Crystals that contain silver with a given bulk modulus

The search seeks, among 15 crystals that contain silver, one with a bulk modulus of 79 GPa to within 4 GPa, calculating each candidate in turn with PET-MAD-S 1.6 in UPET 0.3.1.

From earlier calculations, the candidates have the following formation energies.

| candidate | structure | formation energy (eV/atom) |
|---|---|---|
| Ag3Bi2PSe6 | P-3m1 | -0.1733 |
| Ba2Ag2SeC | P-6m2 | -0.1778 |
| GaAgSe2 | I-42d | -0.5446 |
| In3Ag7Au2 | Amm2 | 0.0034 |
| CuAgSb2S4 | Pmn2_1 | -0.2995 |
| NaAgAs | P6_3/mmc | -0.2073 |
| La2MgTlAg4 | P4/mmm | -0.2716 |
| CuAgHgGeS4 | I-4 | -0.3557 |
| K2AgBr3 | P-3m1 | -1.5557 |
| CaAg2S2 | P-3m1 | -1.0580 |
| AgPN2 | I-42d | -0.2023 |
| CuAg5Bi2 | Pmm2 | 0.1282 |
| InAg9AuBi | Amm2 | 0.0160 |
| Cu2AgPt | Pmm2 | -0.0079 |
| BeAg2SnSe4 | I-42m | -0.4328 |

Earlier results for crystals that contain silver show that those with a higher formation energy mostly have a higher bulk modulus, which guides the choice of candidates.

In3Ag7Au2 is taken first and gives 74 GPa. To raise the result, InAg9AuBi, with a higher formation energy of 0.0160 eV/atom, is calculated next: 81 GPa. This meets the target of 79 GPa within the tolerance, so the crystal is the one looked for.